The maximum zone-centre phonon frequency without LO shift of WS2 (P6_3/mmc) should come to 430.6 cm⁻¹ (tolerance 0.6 cm⁻¹). The biaxial strain in the (0001) plane is varied, and each setting is calculated with PBE+D3(BJ) in VASP 6.6.1. We can set up runs at -0.8, 0, +0.8 and +1.6 % and at no other setting.

At 0 % the result is 438.2 cm⁻¹.

With the value above target, the next run goes to +1.6 % to see the trend. It gives 430.7 cm⁻¹.

Target reached, and the search ends after two runs.